A minimum direct gap of 1.195 eV, within 0.200 eV, is wanted from one of 11 films with (100) faces that contain fluorine. Calculations with PBE in Quantum ESPRESSO 7.5 test the candidates one after another.

Each candidate's mean nearest-neighbour distance, taken from earlier calculations:

```
candidate         crystal structure                     film  mean nearest-neighbour distance (Å)
BiF3(100)                      Pnma                    9.8 Å                                2.185
Sr2ZnCdP2F2(100)                  –   8 Å, Cd at the surface                                2.430
SrAgSeF(100)                 P4/nmm                    6.3 Å                                2.525
KAlBrF3(100)                      –   7 Å, Br at the surface                                1.999
Sr2MgZnP2F2(100)                  –   8 Å, Mg at the surface                                2.411
Al4N3F3(100)                     C2                   16.4 Å                                1.870
SrZnPF(100)                  P4/nmm                    4.0 Å                                2.379
MgZnF4(100)                       –   13 Å, F at the surface                                1.998
Mg2Zn2ClF7(100)                   –  13 Å, Cl at the surface                                2.059
KAlF4(100)                        –    7 Å, F at the surface                                1.871
KAlClF3(100)                      –   7 Å, Cl at the surface                                1.964
```

For films with (100) faces that contain fluorine, earlier results show that a larger mean nearest-neighbour distance mostly goes with a smaller minimum direct gap. This guides the choice.

1. The first calculation, for MgZnF4(100), gives a minimum direct gap of 4.453 eV.
2. This lies above the target. We move to a larger mean nearest-neighbour distance and pick SrZnPF(100) (2.379 Å). It gives 1.278 eV.

That matches the target of 1.195 eV. The search ends here.